The target here is a mean nearest-neighbour distance of 2.115 Å for Ga3P2N (Cc), accepted within 0.001 Å. Runs at different values of the strain along [100] under uniaxial stress are calculated with PET-MAD-S 1.6 in UPET 0.3.1 until one meets it. Only the settings 0, +1, +2 and +3 % can be computed.

Starting at +2 %, the calculation returns 2.112 Å.

The next setting follows from the fact that stretching a crystal usually moves its atoms apart. Since the value so far is too low, the run is made at +3 %, and the result is 2.115 Å.

This value matches 2.115 Å within the tolerance, which ends the search.